**Which of the crystals that contain silicon has the wanted band gap**

The search covers 8 crystals that contain silicon, looking for a band gap of 0.802 eV give or take 0.100 eV. Each candidate is calculated in turn, with WC in GPAW 26.7.0. Geometries come from an earlier relaxation with r2SCAN. The candidates, with their known mean atomic mass:

| candidate | structure | mean atomic mass (u) |
|---|---|---|
| SiC | WC type | 20.05 |
| Zn2Ag4Si2S5O3 | P1 | 51.67 |
| HfSiSn2O8 | R3m | 47.67 |
| Lu2AlSi2 | Immm | 86.62 |
| ZrTaSi4 | C2/m | 64.09 |
| Pd8SiPb3 | P-6m2 | 125.09 |
| Cd4Si3GeN8 | P1 | 44.91 |
| Si2GeSnO8 | P1 | 31.29 |

In earlier results for crystals that contain silicon, the band gap was mostly smaller where the mean atomic mass was higher. This rule, limited to crystals that contain silicon, informs the selection. HfSiSn2O8 is calculated first and gives 2.759 eV. Above the target, so the search moves to a higher mean atomic mass. Lu2AlSi2, with 86.62 u, gives 0.000 eV. On a linear estimate the target needs a mean atomic mass of about 75.30 u. Among the remaining candidates, ZrTaSi4 is closest at 64.09 u. Its result is 0.000 eV. Below the target, so the search moves to a lower mean atomic mass. Zn2Ag4Si2S5O3, with 51.67 u, gives 0.795 eV. This crystal is the one sought. The search is complete after four runs.